The aim is to find the pressure at which the mean nearest-neighbour distance of Ca2ZnN2 (I4/mmm) reaches 1.987 Å, within 0.003 Å. This is determined by a series of PBEsol calculations in Quantum ESPRESSO 7.5. Calculations are available only at the following settings: 0, 4, 8 and 16 GPa.

The first run, at 8 GPa, gives 2.011 Å.

The result up to this point is too high. Given that pressure usually brings the atoms closer together, the setting 16 GPa is examined next. It gives 1.986 Å.

This value satisfies the tolerance, and the search therefore ends.